The question is at which pressure the minimum direct gap of Ba2ZrTiO6 (Fm-3m) reaches 2.33 eV, within 0.01 eV. Calculations with LDA in ABINIT 10.8.3 are used to answer it. Before these calculations, all structures had been relaxed with PBE. The accessible settings are limited to 0, 5, 10, 15 and 20 GPa.

Starting at 0 GPa, the calculation returns 2.23 eV.

The first run used an extreme setting, and its value was too low. Only settings on one side therefore remain. The next run uses 5 GPa. It gives 2.31 eV.

Since the last step fell short, the setting is pushed further to 15 GPa. The result is 2.43 eV.

The results at 5 GPa and 15 GPa bracket the target. A run at 10 GPa, which lies between them, gives 2.37 eV.

The search ends without a setting inside the tolerance. The target of 2.33 eV falls between the results for the adjacent settings 5 GPa and 10 GPa. The better of these is 5 GPa, which gives 2.31 eV. Interpolating linearly between them gives roughly 6.7 GPa.